Adjusting thickness of a film with (10-10) faces to reach a chosen mean nearest-neighbour distance in Sc2VN3 (P-3m1)

The question was at which thickness of a film with (10-10) faces the mean nearest-neighbour distance of Sc2VN3 (P-3m1) came to 1.992 Å, within 0.004 Å. This was answered by r2SCAN+D3(BJ) calculations in the unnamed code. The runs were limited to 5.3, 8, 10.7 and 13.3 Å. No other settings were possible.

The first run, at 13.3 Å, gave 2.071 Å. The first run had used a setting at one end of the range, and its result was too high. Only settings on one side were left, so 8 Å came next. It gave 2.033 Å. The change went toward the target but did not reach it. A run further on, at 5.3 Å, gave 1.990 Å. With 1.990 Å at 5.3 Å, the target was met. Search complete after three runs.